The aim is to find, among 12 crystals of three elements, one with a maximum zone-centre phonon frequency without LO shift of 277.8 cm⁻¹ ± 30.0 cm⁻¹. Candidates are calculated one by one with MACE-MPA-0+D3(BJ) in MACE 0.3.16. Earlier calculations give the volume per atom for each candidate. These values are listed below.

| candidate | volume per atom (Å³) |
|---|---|
| Ta2Zn2O7 (Fd-3m) | 12.3 |
| Zr3HfO8 (C222) | 14.6 |
| ZnHg4Te5 (I-4m2) | 33.9 |
| Ti2N2O (Cmc2_1) | 16.0 |
| LuScO3 (I4/mcm) | 13.2 |
| Cd4HgS5 (Cm) | 25.5 |
| Na2GeS3 (Cmc2_1) | 24.4 |
| Mg4Zn3O7 (R3m) | 9.6 |
| GaBN2 (Pmm2) | 12.1 |
| YTaO4 (I-4m2) | 15.0 |
| ZnSn2O3 (P4/nmm) | 17.0 |
| Ag2ICl (P4mm) | 24.9 |

For crystals of three elements, a larger volume per atom mostly goes with a lower maximum zone-centre phonon frequency without LO shift. The choice of candidate follows this. LuScO3 is calculated first. The maximum zone-centre phonon frequency without LO shift is 914.1 cm⁻¹. The value is above the target, so we pick a larger volume per atom. Cd4HgS5 has 25.5 Å³ and gives 283.8 cm⁻¹. This crystal matches the target. No further candidates are needed.